We look for the pressure at which InNi2 (P6_3/mmc) has a lattice parameter c of 5.182 Å. A difference of 0.004 Å is allowed. The runs use PET-OMat-S in UPET 0.3.1. We can only run the calculation at 0, 2, 4 and 6 GPa. No other settings are available.

We begin with 0 GPa and obtain 5.207 Å.

So far the result is too high. Because pressure usually shortens the lattice parameters, the next setting is 2 GPa. It gives 5.181 Å.

We have reached the target. The setting is 2 GPa, and the value is 5.181 Å.

By interpolation, the setting for exactly 5.182 Å is about 1.92 GPa.